We look for the pressure that brings the mean nearest-neighbour distance of TiSnN2 (R-3m) to 2.1850 Å, to within 0.0020 Å, calculating with LDA in SIESTA 5.4.2. The settings available for the runs were 0, 5, 10 and 15 GPa, and no others.

At 0 GPa, the first calculation gives 2.2010 Å.

The value so far is too high. Since pressure usually brings the atoms closer together, the next setting should lie on the side that corrects this, so we try 5 GPa, which gives 2.1843 Å.

That is close enough to the target of 2.1850 Å, and the search stops after two runs.

Interpolation between the runs puts the point of exactly 2.1850 Å at about 4.79 GPa.